Screening crystals of three elements for a wanted mean nearest-neighbour distance

Goal: find, among 11 crystals of three elements, a crystal whose mean nearest-neighbour distance is 2.39 Å give or take 0.01 Å. Method: Stillinger-Weber, code: LAMMPS, one crystal per run. The candidates and their known mean atomic mass are listed in the table below.

| candidate | structure | mean atomic mass (u) |
|---|---|---|
| ZnHgS2 | P3m1 | 83 |
| Hg5Te3Se2 | R3m | 154 |
| HgCdSe2 | P-4m2 | 118 |
| Hg3SeS2 | I-4m2 | 124 |
| Zn3HgS4 | Pm | 66 |
| Hg3SeS2 | Cm | 124 |
| Hg4Te3Se | R3m | 158 |
| ZnHg4Te5 | Imm2 | 151 |
| Zn2SeS | I-42m | 60 |
| ZnHg3S4 | Amm2 | 99 |
| Hg6Se5S | Cm | 136 |

Earlier results tell us that for crystals of three elements, the mean nearest-neighbour distance is mostly larger when the mean atomic mass is higher. That guides the choice here.

We begin with Hg3SeS2 (Cm) and obtain 2.55 Å.

To bring the value down we choose a lower mean atomic mass: ZnHgS2 has 83 u and gives 2.39 Å.

The result lies within the tolerance, so this crystal is the one we wanted.